## Search for a target Debye temperature among crystals that contain silicon

I was looking for one among 14 crystals that contain silicon with a Debye temperature of 727 K, to within 20 K. Each candidate was calculated in turn in MACE using MACE-MPA-0. Earlier calculations had given the volume per atom for every candidate, listed below.

```
candidate           structure  volume per atom (Å³)
TiTaSiC                P4/mmm                  13.6
GeSiO3       cubic perovskite                   9.5
PdIr3SiGe                Pmma                  14.5
NbCrSiC                  Pmm2                  12.2
Pd3PtSi2Ge2                Pm                  15.7
V12GaSi3                 Fm-3                  12.9
Ca12SiSn3O4             Im-3m                  22.8
TiTa2SiC2               P-3m1                  12.7
ZrNi6Si6               P6/mmm                  12.2
SnSiO4                   Cmmm                  10.2
HgSiBiN                  P3m1                  23.4
CoPt3Si4                 I4mm                  13.7
SiGe3N4O2                  P1                  13.7
Co2NiRuSi8             P4/mmm                  13.6
```

I relied on a trend seen in earlier results for crystals that contain silicon: a larger volume per atom mostly came with a lower Debye temperature.

My first pick was Co2NiRuSi8, with a result of 419 K. That was too low, so I took a crystal with a smaller volume per atom next: GeSiO3, with a volume per atom of 9.5 Å³. It gave 737 K. With this crystal inside the tolerance, the search was complete after two runs.